Find the isotropic strain that brings the volume per atom of PbTe (rock salt) to 35.4 Å³ within 0.3 Å³. Calculations use PBEsol in the unnamed plane-wave code. Restrict the search to -3, -1, 0, +1, +2 and +3 %, since these are the only settings at which runs can be carried out.

Starting at 0 %, the calculation gives 33.4 Å³.

So far the result is too low, and a stretched lattice has more volume per atom. This points to +3 %, where we obtain 36.5 Å³.

A straight line through the last two runs reaches the target at about +1.9 %. The nearest available setting is +2 %, which gives 35.5 Å³.

This is within the tolerance of the target, so the search ends here.

Below is a summary of every run, listed in the order in which it was done.

| strain (%) | volume per atom (Å³) |
|---|---|
| 0 | 33.4 |
| 3 | 36.5 |
| 2 | 35.5 |